Determination of the biaxial strain in the (0001) plane that gives Na6BiP (R-3m) a prescribed minimum direct gap

For Na6BiP (R-3m), the biaxial strain in the (0001) plane is sought at which the minimum direct gap equals 0.34 eV, within 0.01 eV. Calculations with HSE06, carried out in VASP, provide the answer. These calculations start from structures that had been relaxed with PBEsol. Calculations can be performed only at the following settings: 0, +1.2, +2.4 and +3.6 %.

Starting at +1.2 %, one obtains 0.46 eV. Being too high, this value calls for a second run, since the direction of change cannot be inferred from one result. At +2.4 % the value is 0.40 eV. According to a straight line through the last two points, the target lies at about +3.6 %. Of the available settings, +3.6 % is nearest. It yields 0.34 eV. This result agrees with the target of 0.34 eV within the tolerance, and the search ends after three runs.